Our task is to find the biaxial strain in the (001) plane that brings the in-plane stress of HfTi2WSi4 (Pm) to −4.12 GPa, within 0.90 GPa. Each trial is a calculation with PBEsol, run in VASP. Not every setting can be computed. The runs are limited to -3, -1.5, +1.5 and +3 %.

At +3 %, the starting point, the value comes out as 8.06 GPa.

Here the result is too high. Since more stretching needs more tensile stress, we can tell where to look rather than guess. The next run uses −1.5 %, and it yields −4.62 GPa.

This is within the tolerance of the target, so the search ends after two runs.